Out of 13 crystals that contain sulfur, which one has an effective hole mass of 0.223 mₑ within 0.030 mₑ? Candidates are calculated one at a time with LDA in CP2K 2026.2 to answer this. The table below lists the minimum direct gap for each candidate, taken from earlier calculations.

```
candidate   structure  minimum direct gap (eV)
MgS         rock salt                    3.536
Zn4Pb4SeS7         Cm                    1.645
MoSeS             R3m                    1.734
TiSiS4          P-4m2                    1.058
ZrSO           P4/nmm                    0.605
MoSeS            C2/m                    1.377
Zn3HgSe2S2       P3m1                    0.645
Mg3ZnS4          R-3m                    1.821
Ga3InSe3S        P3m1                    0.481
Pb5Te4S          C2/m                    0.453
BiSCl            Pnma                    1.685
In3Se2S            Cm                    0.336
AlGaAg2S4         I-4                    1.300
```

In earlier results for crystals that contain sulfur, those with a larger minimum direct gap have mostly had a larger effective hole mass as well, and this guides the choice here.

1. The first candidate is MoSeS (R3m), and its effective hole mass comes out at 0.726 mₑ.
2. As the result lies above the target, the search continues with Pb5Te4S, where the minimum direct gap is smaller at 0.453 eV, and obtains 0.076 mₑ.
3. From a straight line through the last two points, the target should lie at a minimum direct gap of around 0.743 eV. Zn3HgSe2S2, at 0.645 eV, is the closest of those left and gives 0.225 mₑ.

This is the one we were after, which ends the search after three runs.